The aim is to find the pressure at which the lattice parameter a of GeSnN2 (R-3m) reaches 3.2855 Å, within 0.0020 Å. Calculations with PBE in GPAW 26.7.0 answer this. Calculations could be carried out at 0, 2.5, 5 and 7.5 GPa and at no other settings.

At 0 GPa, the calculation yields 3.3160 Å.
The value obtained so far is too high. Since pressure usually shortens the lattice parameters, the search moves to 2.5 GPa. This run gives 3.2998 Å.
A straight line through the last two runs reaches the target at about 4.7 GPa. The nearest available setting is 5 GPa. It gives 3.2847 Å.
The result falls within the tolerance. In total, the search took three runs.